The strain along [111] under uniaxial stress at which the transverse strain of Si3SnC4 (P-43m) reaches -0.078 %, within 0.010 %, is sought by calculations with LDA in CP2K 2026.2. Calculations are available for -1, -0.5, +0.5 and +1 % only.

At -1 %, the first run yields 0.121 %. It is known that a crystal that is stretched in one direction usually shrinks across it. As the current value is too high, -0.5 % is run next and gives 0.060 %. Linear estimation from the last two results gives about +0.63 %. At +0.5 %, the nearest setting available, -0.058 % is obtained. The direction was correct, though the target was not yet reached. At +1 %, further along, -0.113 % is obtained. The search ends without a match. Between the adjacent settings +0.5 % and +1 % the target of -0.078 % is crossed, but both results are outside the tolerance. The nearest is +0.5 % with -0.058 %, and interpolation suggests about +0.68 %.